We want to know at which biaxial strain in the (100) plane the mean nearest-neighbour distance of In8Sb3As5 (Pm) comes to 2.737 Å, allowing 0.002 Å either way. PBE calculations in VASP will tell us. Keep in mind that runs exist for -1.5, 0, +1.5 and +3 % only.

The calculation at 0 % comes out at 2.715 Å.

So far the value is too low. Since stretching a crystal usually moves its atoms apart, the next run uses +1.5 %, which gives 2.726 Å.

A straight line through the last two runs reaches the target at about +3.0 %. The nearest available setting is +3 %, which gives 2.737 Å.

The result is within the tolerance, and the search is finished after three runs.